We want to know the strain along [110] under uniaxial stress at which Sr2HfTiO6 (I4/m) has a volume per atom of 13.13 Å³, to within 0.01 Å³. The runs below were done with PBE in VASP 6.6.1. Results can be looked up for the settings -1, 0, +1 and +2 %, but not for any intermediate setting.

The search begins with a run at -1 %. The result is 12.98 Å³.

We know that stretching a crystal usually gives it more volume. With the value too low, the next run uses 0 % and gives 13.05 Å³.

A straight line through the two latest points meets the target at roughly +1.1 %, so the next run is at the nearest available setting, +1 %. It yields 13.13 Å³.

This meets the target within the tolerance. In total the search took three runs.